Our question concerns BaSnO3 (cubic perovskite): for which strain along [001] under uniaxial stress is its band gap equal to 0.38 eV, within a tolerance of 0.01 eV? We answer it by calculation, using VASP 6.6.1 with PBE+SOC. The calculations can be carried out only at the following settings: -1.5, -1, -0.5 and 0 %.

Our starting point is 0 %, which gives 0.32 eV.

With the first run at an end of the range and its result too low, the remaining candidates lie on one side. −0.5 % is run next and gives 0.35 eV.

If we draw a straight line through the last two runs, it meets the target at roughly −1.00 %. We therefore take the nearest available setting, −1 %, and obtain 0.38 eV.

With this result the target is met within the tolerance. In total the search required three runs.